Using rev-vdW-DF2 in Quantum ESPRESSO 7.5, we calculate the volume per atom of 12 crystals of three elements one by one until one comes within 0.70 Å³ of 31.09 Å³.

Here are the candidates with their known mean atomic mass:

```
candidate        mean atomic mass (u)
CdPbTe2 (P-6m2)                   144
TiPdTe4 (P-3m1)                   111
Ga2TeSe (P-6m2)                    87
W2Te3Se (P-6m2)                   138
ZrTeSe (P-3m1)                     99
Si4GeC3 (Pmm2)                     28
Ge2Bi2Te5 (R3m)                   133
Zr3HfS8 (C2/m)                     59
SnPbO3 (P4mm)                      75
Si2Ge3C3 (P3m1)                    39
Al4SnC2 (R3m)                      36
Sn2SeS (Pmn2_1)                    87
```

To choose among the candidates, we lean on earlier results for crystals of three elements. In those, a higher mean atomic mass mostly came with a larger volume per atom.

1. Our first calculation is for Al4SnC2. The result is 15.72 Å³.
2. Too low, so the next candidate should have a higher mean atomic mass. We take TiPdTe4 (111 u) and get 26.35 Å³.
3. From the last two results, a straight line suggests a mean atomic mass of about 144 u. Among the remaining crystals, CdPbTe2 with 144 u is closest. It gives 41.91 Å³.
4. Drawing a straight line through the last two points, the target should be near a mean atomic mass of 121 u. We take Ge2Bi2Te5 (133 u), the nearest one left, and get 31.83 Å³.

After four runs, the search ends without a hit. The results and the search rule point to a mean atomic mass between 111 u and 133 u for the crystal we are after, and no candidate left on the list sits there. Closest result: Ge2Bi2Te5, with 31.83 Å³.